## Tuning the mean nearest-neighbour distance of LuVO4 (I4_1/amd) by pressure

At which pressure does the mean nearest-neighbour distance of LuVO4 (I4_1/amd) equal 1.765 Å, within 0.001 Å? The question is answered by LDA calculations in GPAW 26.7.0. Results may be obtained at 0, 3, 6 and 9 GPa, but not at intermediate or other settings.

The search begins at 0 GPa, where the result is 1.772 Å. At this stage the result was too high. It is known that pressure usually brings the atoms closer together. Accordingly, the search moved to 6 GPa, where the calculated value was 1.758 Å. A straight line through the last two runs reaches the target at about 3.0 GPa. The nearest available setting, 3 GPa, gives 1.765 Å. This result lies within the tolerance, and the search ended.